## Finding a crystal with a given electron affinity among films that contain oxygen

We seek, among 11 films that contain oxygen, a crystal with an electron affinity of 3.671 eV. A deviation of 0.200 eV is accepted. Each candidate is calculated separately with PBEsol, using GPAW. The table below gives the band gap of each candidate, taken from earlier calculations.

```
candidate         crystal structure                    film  band gap (eV)
CdSnO3(001)                    Pnma                  11.0 Å            0.8
CsInO2(11-20)              P6_3/mmc                   5.1 Å            1.7
Ca3Mo3Se4O8(001)                  –  8 Å, Se at the surface            0.9
Zn3CdO4(11-20)                 P3m1                   6.6 Å            1.1
NaLaO2(11-20)                  R-3m                   7.3 Å            2.5
Si2CSO(010)                      Cc                   9.3 Å            2.0
TiZnO3(10-11)                   R-3                   8.4 Å            2.8
GeSnO4(010)                    Cmmm                  13.1 Å            1.0
MgZn2CdO4(11-20)               P3m1                   6.6 Å            1.5
ZrO2(101)                  P4_2/nmc                   8.8 Å            3.6
TaAlO4(010)                    Pbcn                  11.3 Å            3.3
```

The choice is guided by a trend. For films that contain oxygen, those with a larger band gap mostly show a smaller electron affinity.

We begin with MgZn2CdO4(11-20). The result is 4.482 eV. This is too high. The next candidate should have a larger band gap. We take Si2CSO(010), with a band gap of 2.0 eV. It gives 4.235 eV. A linear estimate from the last two results points to a band gap near 3.1 eV. The closest candidate left is TaAlO4(010), with 3.3 eV. Its value is 3.810 eV. The result matches the target of 3.671 eV. This crystal is the one sought.